The task is to find, among 8 crystals of three elements, one with an extinction coefficient at 589 nm of 2.99 to within 0.10. I run TPSS in VASP for one candidate after another. I list below the known band gap of the candidates, as obtained in earlier calculations.

```
candidate                   band gap (eV)
CaNbO3 (R-3c)                        0.00
PbTiO3 (cubic perovskite)            1.64
Zr3HfO8 (I-42m)                      4.24
Al2AsN (Cm)                          1.46
TiPbS3 (cubic perovskite)            0.00
SrNbO3 (R-3c)                        0.00
TiPbSe3 (cubic perovskite)           0.00
GaInS3 (Cc)                          1.58
```

For crystals of three elements, earlier results link a larger band gap to a lower value of extinction coefficient at 589 nm in most cases. I pick candidates with this in mind. First I calculate Zr3HfO8 and get 0.00. Below the target. A crystal with a smaller band gap comes next, GaInS3 with 1.58 eV, giving 0.08. Too low, so I move to a smaller band gap and pick TiPbS3 (0.00 eV). The result is 3.03. This is the crystal I was looking for, so the search ends here.